### Selecting among crystals that contain fluorine by minimum direct gap

Which of 9 crystals that contain fluorine has a minimum direct gap of 3.742 eV, within 0.100 eV? To answer this, the candidates are calculated one at a time with PBE0 in VASP. The structures used here come from an earlier relaxation with r2SCAN.

The mean atomic mass is already known for all candidates. It is given in the table below.

\begin{tabular}{lrr}
\hline
candidate & structure & mean atomic mass (u) \\
\hline
ScAg3Cl4F2 & I4/mmm & 55 \\
K3ScCl4F2 & I4/mmm & 34 \\
Cs2PtI3F3 & Fmm2 & 100 \\
Cs2PtH3F3 & Fmm2 & 58 \\
Na3ScCl4F2 & I4/mmm & 29 \\
Li3ScCl4F2 & I4/mmm & 25 \\
Ti4Pb2O9F2 & C2/m & 46 \\
Ag5Cl4F & I4/mmm & 70 \\
Cs2PtCl3F3 & Fmm2 & 69 \\
\hline
\end{tabular}

Among crystals that contain fluorine, the mean atomic mass and the minimum direct gap mostly move in opposite directions. So a higher mean atomic mass points to a smaller minimum direct gap. This guides the next choice.

The search starts with ScAg3Cl4F2. It gives 5.074 eV. This is too high. So the next candidate should have a higher mean atomic mass. It is Ag5Cl4F, with a mean atomic mass of 70 u. It gives 3.380 eV. By a linear estimate, the target needs a mean atomic mass of about 67 u. Among the remaining crystals, Cs2PtCl3F3 is closest (69 u). It gives 4.323 eV. The wanted mean atomic mass lies between 69 u and 70 u, judging by the results and the rule that guided the search. No untried candidate falls in this range. The search therefore ends here, after three runs. The closest value was 3.380 eV, for Ag5Cl4F.